Calculations with PBEsol in CP2K 2026.2 were used to establish the share of P replaced by As at which Cd2SiGeP4 (I-4) attained a mean nearest-neighbour distance of 2.4023 Å, with a tolerance of 0.0050 Å. The grid of settings comprised 0, 25, 50, 75 and 100 % only.

The initial setting was 50 %, giving 2.3881 Å. As the first result lay below the target and its dependence on the setting was not yet known, the next run was made at 25 %. This gave 2.3632 Å. From the last two points, a linear estimate put the target at roughly 64 %. The closest setting, 75 %, was used next and gave 2.4007 Å. The result met the target of 2.4023 Å within the tolerance, so no further runs were made.